# Steering W2Se3S (P3m1) towards a target volume per atom through the strain along [1-100] under uniaxial stress

At what strain along [1-100] under uniaxial stress does the volume per atom of W2Se3S (P3m1) reach 18.25 Å³, to within 0.01 Å³? Calculations with GFN1-xTB in tblite answer the question. Any answer has to come from a short list, since runs are available at -1.5, -1, -0.5 and 0 % and nowhere in between.

We begin at 0 %, which yields 18.32 Å³. So far the value is too high. Since stretching a crystal usually gives it more volume, the next setting to try is -0.5 %, which gives 18.25 Å³. That lies within the tolerance, and no further runs are needed.